Searching crystals that contain tantalum for a target density of states near the Fermi level

Out of 15 crystals that contain tantalum, we look for one with a density of states near the Fermi level of 1.052 states/eV per atom, within 0.030 states/eV per atom, and compute the density of states near the Fermi level one candidate at a time with rev-vdW-DF2 in VASP.

From earlier calculations we already have the mean nearest-neighbour distance of each candidate, and we put them in a table.

```
candidate         mean nearest-neighbour distance (Å)
ZrTaSnSe6 (P3m1)                                2.678
TaMoTe4 (P-6m2)                                 2.768
TaMoS4 (P-6m2)                                  2.443
Ta3Mo (P2/m)                                    2.786
TaO2 (CdI2 type)                                2.080
TaGa2Ni (I4/mmm)                                2.696
TaPt2Se6 (P-3m1)                                2.557
TaWO4 (I-4m2)                                   2.002
TaO2 (I4_1/amd)                                 2.015
TaCrTe4 (P-6m2)                                 2.749
TiTaC2 (Pmmn)                                   2.182
TaSnPbC (P3m1)                                  2.421
TaNiSi2 (I4/mmm)                                2.587
TaTeSe (P-6m2)                                  2.708
TaBiTe4 (P-6m2)                                 2.979
```

For crystals that contain tantalum, earlier results tell us something useful: when the mean nearest-neighbour distance is larger, the density of states near the Fermi level is mostly higher too. So we let the mean nearest-neighbour distance steer the search.

The first candidate is TaNiSi2, which gives 0.766 states/eV per atom. The result is below the target, so we go for a larger mean nearest-neighbour distance. With Ta3Mo, at 2.786 Å, we get 1.067 states/eV per atom. So this is the crystal we are looking for, and we stop after two runs.